The task is to find the biaxial strain in the (0001) plane at which Zn5Hg2TeS6 (R3m) has an in-plane stress of -2.5 GPa, to within 0.3 GPa. The calculations use Stillinger-Weber in LAMMPS. Only the following settings are available for runs: -2, -1, +1 and +2 %.

The run at -2 % comes first and gives -3.5 GPa.
The value so far is too low. Since more stretching needs more tensile stress, the next setting should be +1 %. The run at +1 % gives 1.7 GPa.
From a straight line through the last two points we estimate -1.4 %. The closest setting available is -1 %, giving -1.8 GPa.
The available settings -2 % and -1 % are neighbours, and the target of -2.5 GPa lies between their results, yet neither result is within the tolerance. The closest of the two is -1 %, with -1.8 GPa. A straight line between the two results reaches the target at about -1.4 %.